Among 14 crystals of two elements, which one has an elastic constant C11 of 165.10 GPa? The tolerance is 10.00 GPa. Candidates are calculated one after another with PET-MAD-S 1.6 in UPET.

Earlier calculations provide one volume per atom per candidate. The table lists these values.

```
candidate           volume per atom (Å³)
V2Al5 (P4/mbm)                    15.364
RuS2 (Pa-3)                       14.989
InSb (zinc blende)                34.976
NbMo2 (P-3m1)                     16.463
Ti3Sn (Cu3Au type)                17.974
Nb3N2 (R-3m)                      12.568
LaPd3 (Cu3Au type)                18.495
InP (rock salt)                   20.703
Ge3Pb (P3m1)                      27.615
PbF2 (fluorite)                   17.365
NbP (I4_1md)                      15.981
LiAg (CsCl type)                  15.607
Cu2O (Pn-3m)                      12.719
Nb2Ru (I4/mmm)                    16.637
```

Within crystals of two elements, the volumes per atom and elastic constants C11 from earlier results mostly move in opposite directions. A larger volume per atom thus points to a lower elastic constant C11. This guides which candidate is tried next.

The search begins with RuS2, which gives an elastic constant C11 of 374.51 GPa. The target is lower than this result. A candidate with a larger volume per atom is therefore chosen. Ge3Pb, at 27.615 Å³, gives 87.04 GPa. The target is higher than this result. A candidate with a smaller volume per atom is therefore chosen. InP, at 20.703 Å³, gives 158.23 GPa. This matches the target of 165.10 GPa within the tolerance. It is the crystal that was sought.